At which biaxial strain in the (111) plane does CsLiCrO4 (F-43m) reach a mean nearest-neighbour distance of 1.921 Å, within 0.001 Å? PET-MAD-S 1.6 calculations in UPET 0.3.1 answer this. The calculations can be run at -3, -1.5, 0, +1.5 and +3 % and at no other setting.

The first run, at 0 %, gives 1.918 Å.

Stretching a crystal usually moves its atoms apart. With the value too low, the search moves to +3 %, which gives 1.921 Å.

This lies within the tolerance. Done after two runs.